### Screening crystals that contain oxygen for a target band gap

Question: which of 11 crystals that contain oxygen has a band gap of 4.5 eV, within 0.2 eV? The band gap is calculated for one candidate at a time with HSE06@PBE in GPAW. Relaxation of the crystal structures had been carried out with r2SCAN beforehand.

For guidance, the table gives the already known mean atomic mass of every candidate.

```
candidate   structure  mean atomic mass (u)
Mg4Ta2O9        P-3c1                  40.2
TaPb2BiO6        Amm2                  90.0
BPO4           P3_121                  17.6
MgAlGaO4         Imma                  26.4
ZnGeO2           Cmmm                  42.5
KLaSn2O6       P4/mmm                  51.1
BaHfAl2O6       I-42m                  46.6
MgZnGe2O6          Cm                  33.1
In2O3            Pnma                  55.5
CaZrHfPbO6      F-43m                  61.3
Si3CO8           Fmm2                  18.7
```

Guided by earlier results for crystals that contain oxygen, where a higher mean atomic mass mostly came with a smaller band gap, the search picks candidates accordingly.

Starting with TaPb2BiO6 gives a band gap of 2.5 eV. The value is below target. A lower mean atomic mass should help, so CaZrHfPbO6 (mean atomic mass 61.3 u) was run next and gives 4.6 eV. The crystal meets the requirement, so no further candidates are checked. Total: two runs.